## A search among crystals of space group R-3m for a chosen formation energy

The task is to identify, from 17 crystals of space group R-3m, a crystal whose formation energy equals −0.705 eV/atom within 0.100 eV/atom. I proceed candidate by candidate, calculating the formation energy with PET-MAD-S 1.6 in UPET 0.3.1.

For each candidate the mean atomic mass is already known. It is listed in the following table.

```
candidate,mean atomic mass (u)
BaHgTe2,148.3
Sc5Al2N7,26.9
YGaN2,46.7
CaMgS2,32.1
CuBiF4,58.1
Ta2Nb2MoC5,70.4
KTe2Se6,85.3
Nb2WMo2,112.3
La2ZnGaAg4,105.6
HfSn3S8,65.9
Ge3N2,49.2
AlWN2,59.7
InTl,159.6
Ti2Ge,56.1
KYS2,48.0
Ge2Sn2Se3S,81.5
HgCN2,60.2
```

Earlier results for crystals of space group R-3m show that those with a higher mean atomic mass mostly have a higher formation energy. I use this to guide the choice of the next candidate.

A first calculation, for InTl, gives 0.015 eV/atom.

Since the value exceeds the target, the next candidate should have a lower mean atomic mass. I chose Nb2WMo2 (112.3 u) and obtained −0.039 eV/atom.

This is too high, so I turned to a crystal with a lower mean atomic mass: Ge2Sn2Se3S, whose mean atomic mass is 81.5 u. It gives −0.261 eV/atom.

As the value is too high, I went on to AlWN2, whose mean atomic mass of 59.7 u is lower. The calculation gives −0.771 eV/atom.

I stop here, since this crystal meets the target of −0.705 eV/atom.